Calculations with PBE (CP2K) are used to find the share of Ru replaced by Ir that brings the density of states near the Fermi level of Ru (hcp) to 0.809 states/eV per atom, within 0.007 states/eV per atom. The calculations used structures relaxed at the PBEsol level. Calculations are available only at the following settings: 0, 25, 50, 75 and 100 %.

Starting at 75 %, the calculation returns 1.045 states/eV per atom. Too high. To determine the trend, a second run is made at 100 %, yielding 1.167 states/eV per atom. A straight line through the last two runs reaches the target at about 27 %. The nearest available setting, 25 %, gives 0.811 states/eV per atom. With this result inside the tolerance, the search concludes after three runs.